**The density of crystals that contain molybdenum: a search for a wanted value**

Here we search 11 crystals that contain molybdenum for a density of 9.8 g/cm³, allowing 0.3 g/cm³. The calculations use PBE in CP2K 2026.2 and treat one candidate at a time. We already know the mean atomic mass of each crystal, and the table gives these values.

```
candidate,structure,mean atomic mass (u)
CrWMoO9,P2/m,39.6
WMoO6,P2_1,47.0
TiMo2Si6,C222,45.4
ReWMoS9,P3m1,62.9
AlWMoC,P3m1,79.7
VMoSi2,Pmmm,50.8
WMoC2,P-6m2,76.0
TaMoSi2Ge2,Amm2,79.7
AgMo3,Cu3Au type,98.9
NbMo,Cmmm,94.4
Nb2W2Mo,I4/mmm,129.9
```

To choose among the candidates, we use a trend seen in earlier results for crystals that contain molybdenum: those with a higher mean atomic mass mostly show a higher density. The first candidate is VMoSi2, and its density comes out as 6.1 g/cm³. That lies below the target, so we look for a higher mean atomic mass. The choice is AlWMoC, whose mean atomic mass is 79.7 u, and the result is 10.0 g/cm³. Since this falls within the tolerance, this crystal is the answer, found after two runs.